### Tuning the mean nearest-neighbour distance of SiGeSn2Se8 (single layer) by share of Se replaced by S

The aim is to find the share of Se replaced by S at which the mean nearest-neighbour distance of SiGeSn2Se8 (single layer) reaches 2.40 Å, within 0.01 Å. This is determined by calculations with PBEsol+D3(BJ) in SIESTA. The setting can take only the values 0, 25, 50, 75 and 100 %, and no others are available for calculation.

The search begins at 25 %, where the result is 2.50 Å. The value lies above the target. To establish the direction, a second run is made at 50 %, with the result 2.46 Å. The previous step fell short of the target in the correct direction. A run further on, at 100 %, yields 2.40 Å. As this is within the tolerance of the target value, no further runs were made. The search required three runs.